Target: a density of states near the Fermi level of 0.967 states/eV per atom for TiCu (WC type), within 0.006 states/eV per atom. Parameter: pressure. Method: PBE in FLEUR MaX-R8.1. The crystal structures had been relaxed with PBEsol before these calculations. Permitted settings for the runs: 0, 2.5, 5, 7.5 and 10 GPa.

A first calculation at 0 GPa yields 1.069 states/eV per atom. Because the first run was made at an end setting and gave a value above the target, the search can continue on one side only. The next run uses 5 GPa and gives 0.999 states/eV per atom.

A linear estimate from the last two points puts the target near 7.3 GPa. The run at 7.5 GPa, the closest available setting, gives 0.970 states/eV per atom. The deviation from the target is within the tolerance, which ends the search.

The runs described above are listed below in the order in which they were performed.

```
pressure (GPa)  DOS within 0.2 eV of the Fermi level (states/eV per atom)
0                                                                   1.069
5                                                                   0.999
7.5                                                                 0.970
```